Which of 13 crystals of space group R3 had a mean nearest-neighbour distance of 1.96 Å, to within 0.02 Å, was determined by calculating one candidate at a time with MACE-MPA-0 in MACE 0.3.16. The table below gave the known mean atomic mass of each candidate.

| candidate | mean atomic mass (u) |
|---|---|
| K2NbBiO6 | 47.61 |
| Mn2CoSnO6 | 38.35 |
| ZrMn2SnO6 | 41.58 |
| TiFe3O6 | 31.14 |
| MnAl3O6 | 23.19 |
| MnCr3Si4 | 40.41 |
| AlIn3O6 | 46.74 |
| Ni3PtSi4 | 60.44 |
| Al3GaO6 | 24.67 |
| Y3ScO6 | 40.77 |
| MgZn4CdO6 | 41.19 |
| Ir8Si7Ge | 112.94 |
| La4Y2O9 | 58.50 |

The choice of candidates followed earlier results for crystals of space group R3, in which a higher mean atomic mass mostly came with a larger mean nearest-neighbour distance.

1. First, Ir8Si7Ge was calculated, giving 2.48 Å.
2. Since the value was above the target, the search moved to a lower mean atomic mass with La4Y2O9, at 58.50 u, which gave 2.36 Å.
3. The result exceeded the target, and MnAl3O6, whose mean atomic mass was 23.19 u, was chosen for its lower mean atomic mass. It gave 1.89 Å.
4. A linear estimate from the last two results placed the target near a mean atomic mass of 28.45 u. The closest remaining candidate was TiFe3O6, at 31.14 u, which gave 1.97 Å.

This crystal met the tolerance, and the search stopped after four runs.